Which share of C replaced by N gives ZrC (rock salt) a lattice parameter a of 4.5547 Å, within 0.0060 Å? To find out, we ran LDA calculations in Quantum ESPRESSO 7.5 at several settings. We were able to run the calculations at 0, 25, 50, 75 and 100 %, and at no other settings.

Starting at 25 %, we obtain 4.6135 Å.

That result is too high. To see which direction lowers it, a second run is made at 0 %, giving 4.6418 Å.

A straight line through the last two runs reaches the target at about 77 %. The nearest available setting is 75 %, which gives 4.5542 Å.

This is within the tolerance of the target, so the search ends here.